The aim here is to find the strain along [111] under uniaxial stress at which Cu4SO (P-43m) has a transverse strain of −1.3 %, to within 0.1 %. The runs were done with PET-OMAD-S+D3(BJ) in UPET 0.3.1. Bear in mind that we can only look at -2, -1, +1 and +2 %, since those are the settings for which runs can be done here.

The first run, at −2 %, gives 1.1 %.

The value so far is too high. Since a crystal that is stretched in one direction usually shrinks across it, the next setting to try is +1 %, which gives −0.6 %.

A straight line through the last two runs reaches the target at about +2.2 %. The nearest available setting is +2 %, which gives −1.3 %.

That meets the target within the tolerance, which ends the search after three runs.